At which strain along [001] under uniaxial stress does the mean nearest-neighbour distance of NbVNi6 (C2/m) reach 2.534 Å, within 0.001 Å? I answer this with MACE-MPA-0 calculations in MACE 0.3.16. I can only run the calculations at -2, -1, 0, +1 and +2 %, so the answer must be picked from these settings.

My first run, at 0 %, gives 2.532 Å.

The current result is too low. I use the fact that stretching a crystal usually moves its atoms apart to choose the side, and run +1 %. The result is 2.537 Å. Neither 0 % nor +1 % gives a result within the tolerance, although they are neighbours and 2.534 Å lies between their results. There is no setting in between to try. The closest is 0 %, at 2.532 Å, and a straight line between the two results suggests about +0.4 %.